In this example we have 8 crystals that contain cadmium and want to find one whose longitudinal speed of sound is 3.278 km/s, within 0.040 km/s. The longitudinal speed of sound is calculated for one candidate at a time, using PET-MAD-S 1.6 in UPET 0.3.1.

Earlier calculations have already provided the volume per atom for every candidate, as shown in the table below.

```
candidate            volume per atom (Å³)
CdSb2 (Pna2_1)                       35.7
Cd2SnF6 (Cmcm)                       14.0
Cd2HgSeS2 (I-4m2)                    26.8
Cd6SeS5 (P3m1)                       25.9
Zn5Cd2Se7 (R3m)                      24.4
Zr10ZnCdPb6 (P-31m)                  22.5
MgZnCdHgTe4 (Aem2)                   33.1
CdCuS2 (P3m1)                        21.0
```

For crystals that contain cadmium, earlier results suggest that a larger volume per atom usually goes together with a lower longitudinal speed of sound. This gives us a useful hint about which candidate to try next. Our first choice is Cd6SeS5. Its longitudinal speed of sound turns out to be 4.007 km/s. This is too high, so we next try a crystal with a larger volume per atom: CdSb2, whose volume per atom is 35.7 Å³. It gives 3.281 km/s. This crystal therefore meets the target of 3.278 km/s within the tolerance, and the search stops after two runs.